# A search over biaxial strain in the (001) plane for a chosen minimum direct gap of LiAg3Cl4 (C2/m)

To find the biaxial strain in the (001) plane at which LiAg3Cl4 (C2/m) had a minimum direct gap of 1.43 eV, within 0.01 eV, a series of PBE calculations was run in VASP 6.6.1. The calculations were restricted to the settings -1.5, 0, +1.5 and +3 %, and no other values were accessible.

The first run, at 0 %, gave 1.49 eV. Too high a value had been obtained, and with only one run the direction was unclear. At -1.5 %, the second run gave 1.55 eV. A straight line through the last two runs reached the target at about +1.5 %. The nearest available setting was +1.5 %, which gave 1.43 eV. The result lay within the tolerance of the target, so the search for 1.43 eV was complete after three runs.

The table below collects every run from this section, in the order in which they were performed.

| strain (%) | minimum direct gap (eV) |
|---|---|
| 0 | 1.49 |
| -1.5 | 1.55 |
| 1.5 | 1.43 |